Task: find the thickness of a film with (010) faces at which the mean nearest-neighbour distance of PbO2 (Pbcn) reaches 2.1253 Å, within 0.0008 Å. Calculations with PBEsol in the unnamed code. Runs are available only at 5.9, 8.9, 11.9 and 14.8 Å.

The first calculation, at 14.8 Å, gives 2.1282 Å. Result of the first run is above the target. That run already sat at the limit of the range, so the search can only move one way. 8.9 Å gives 2.1200 Å. The results at 8.9 Å and 14.8 Å enclose the target, so 11.9 Å is next. Result: 2.1248 Å. This is within the tolerance around the target of 2.1253 Å, so the search ends here after three runs.